The aim is to find, among 11 crystals of space group C2, a crystal whose band gap is within 0.20 eV of 3.42 eV. Each candidate is calculated in turn with PBE in CP2K 2026.2. The calculations use structures previously relaxed with PBEsol.

For all candidates, the mean atomic mass is known beforehand and listed below.

| candidate | mean atomic mass (u) |
|---|---|
| Si4Sn | 46 |
| Ta3NbP4 | 95 |
| Li4TaNb2BiO12 | 40 |
| Si3Ge3N8 | 30 |
| Al3As2PO12 | 25 |
| TiNbSi3Ge | 50 |
| AuPtSn6Bi2 | 152 |
| LaYTaNbO8 | 52 |
| Nb4P4SeS3 | 56 |
| LaLuTa2O8 | 67 |
| TiNbSi2Ge2 | 57 |

The choice uses the trend found earlier for crystals of space group C2: a higher mean atomic mass mostly comes with a smaller band gap.

The search begins with Nb4P4SeS3, with a band gap of 0.00 eV. A lower mean atomic mass should raise the result, so Si3Ge3N8 (30 u) is calculated next, giving 3.05 eV. A linear estimate from the last two results places the target at a mean atomic mass of about 27 u. The closest remaining candidate is Al3As2PO12, at 25 u, which gives 4.13 eV. After three runs, the search (target: 3.42 eV) ended without a match. The results and the guiding rule point to a mean atomic mass between 25 u and 30 u, yet no remaining candidate lies in that interval. The closest result was 3.05 eV, for Si3Ge3N8.